This search finds the share of Th replaced by La for which Th2Zn (I4/mcm) reaches a lattice parameter c of 5.4603 Å, with a tolerance of 0.0100 Å. Runs use PBEsol in the unnamed plane-wave code. Only the following settings are available for runs: 0, 25, 50, 75 and 100 %.

Starting at 100 % gives 5.0221 Å. The opening run at the end of the available range fell short of the target. With one side excluded, 75 % is tried next. It gives 5.1244 Å. Continuing in the same direction to 50 % gives 5.2613 Å. From a straight line through the last two points, the target lies near 14 %. At 25 %, the nearest setting, the result is 5.4322 Å. Right direction, too short a step. At 0 % the result is 5.4893 Å. Look at 0 % and 25 %. No other setting lies between them. The target of 5.4603 Å falls between their results. But both results miss the tolerance. So the search ends with 25 % as the closest, at 5.4322 Å. Drawing a straight line between the two results gives about 13 %.